Target: a volume per atom of 23.6 Å³ for Na2S (antifluorite), give or take 0.1 Å³. The setting to find is the biaxial strain in the (001) plane. Calculations are done with PET-OMAD-S in UPET. The available settings are -2, -1, 0, +1 and +2 %. There are no runs at any other setting.

The first calculation, at 0 %, yields 23.0 Å³. The value so far is too low. Since stretching a crystal usually gives it more volume, the next setting to try is +1 %, on the side that this points to. It gives 23.3 Å³. A linear estimate from the last two runs gives about +2.0 %. The closest available setting is +2 %, and it gives 23.6 Å³. This lies within the tolerance of the target, and the search is done.

The table lists every run described above, in the order in which they were made.

| strain (%) | volume per atom (Å³) |
|---|---|
| 0 | 23.0 |
| 1 | 23.3 |
| 2 | 23.6 |